### Volume per atom of Co (fcc) as a function of share of Co replaced by Pt

Calculations with OFR2 in VASP 6.6.1 were used to find the share of Co replaced by Pt giving Co (fcc) a volume per atom of 13.001 Å³, within 0.200 Å³. Runs were possible only at the following settings: 0, 12.5, 50, 87.5 and 100 %.

The run at 12.5 % came first and gave 11.112 Å³.
The result fell short of the target, but a single run gave no direction. A second run at 87.5 % gave 14.738 Å³.
A linear estimate from the last two runs put the target at about 52 %. The run was made at 50 %, the nearest available, and gave 13.026 Å³.
This was within the tolerance, and the search ended after three runs.